Matching a wanted work function among films with (10-11) faces

Here the question is which crystal among 12 films with (10-11) faces reaches a work function of 2.06 eV, within 0.10 eV. We calculate the work function candidate by candidate with PBEsol in GPAW.

The following table shows the mean nearest-neighbour distance for each candidate, as obtained in earlier calculations.

| candidate | crystal structure | film | mean nearest-neighbour distance (Å) |
|---|---|---|---|
| Li7Zn2Al6(10-11) | – | 11 Å, Zn at the surface | 2.6836 |
| ScB2(10-11) | P6/mmm | 10.7 Å | 1.9825 |
| Ba2N(10-11) | R-3m | 10.1 Å | 2.6311 |
| GeP3(10-11) | R-3m | 15.4 Å | 2.2856 |
| Te(10-11) | P3_121 | 17.9 Å | 2.8253 |
| Al(10-11) | R-3m | 17.5 Å | 2.5989 |
| HfCu2P2(10-11) | P-3m1 | 8.6 Å | 2.3255 |
| Ba2P(10-11) | R-3m | 15.6 Å | 3.0896 |
| Nb2WMo2(10-11) | R-3m | 11.3 Å | 2.6743 |
| LaCu2(10-11) | P6/mmm | 13.2 Å | 2.6281 |
| As3P(10-11) | R-3m | 21.7 Å | 2.4072 |
| AlB2(10-11) | P6/mmm | 6.1 Å | 1.8877 |

We can guide the search with a trend seen in earlier results for films with (10-11) faces: where the mean nearest-neighbour distance is larger, the work function is mostly smaller.

1. We start with AlB2(10-11), whose work function comes out as 4.56 eV.
2. Because the value is above the target, we look for a larger mean nearest-neighbour distance and take Li7Zn2Al6(10-11) (2.6836 Å). Its result is 3.73 eV.
3. The result lies above the target. Following the rule of thumb, we pick a crystal whose mean nearest-neighbour distance is larger, namely Ba2P(10-11) (3.0896 Å), and obtain 2.01 eV.

With this result the search is over, because this crystal is the one being sought.